### Selection of a crystal from crystals of space group R3 for a set band gap

A search was made among 10 crystals of space group R3 for a band gap of 1.99 eV, within 0.10 eV, with each candidate calculated in turn using PBE in GPAW 26.7.0. These calculations were performed on structures relaxed in advance with LDA. The mean atomic mass of each candidate was already known and is listed in the following table.

```
candidate,mean atomic mass (u)
Al2GaInO6,33.45
CoGeBi2O6,64.55
ScGaIn2O6,44.03
Al2GaInSe6,71.23
Al2GaInS6,43.09
Zr3Si3N8,33.57
Fe3RuC4,39.58
NaLiNb2O6,31.17
Zn2GeSnO6,41.81
Si3Ge3N8,29.59
```

Among crystals of space group R3, a higher mean atomic mass had been found mostly to go with a smaller band gap in earlier results. The search made use of this trend.

1. NaLiNb2O6 was calculated first, and its band gap was found to be 3.17 eV.
2. The value lay above the target, so the search moved to a higher mean atomic mass. For Al2GaInS6, with 43.09 u, the calculation gave 1.86 eV.
3. By a linear estimate from the two latest results, the target corresponds to a mean atomic mass of about 41.91 u. The closest remaining candidate, Zn2GeSnO6 at 41.81 u, yielded 2.04 eV.

With this result the search was complete, as the crystal met the target.